Goal: a mean nearest-neighbour distance of 1.8952 Å for SiC (zinc blende), within 0.0006 Å, by varying the biaxial strain in the (001) plane. All runs use PET-MAD-S 1.6 in UPET. Only the settings -0.5, 0, +0.5 and +1 % are available for runs.

Run 1 at 0 %: 1.8871 Å.

The current value is too low. Since stretching a crystal usually moves its atoms apart, the next run uses +0.5 %, which gives 1.8912 Å.

A straight line through the last two runs reaches the target at about +0.99 %. The nearest available setting, +1 %, gives 1.8952 Å.

This meets the target 1.8952 Å within the tolerance. The search ends here, after three runs.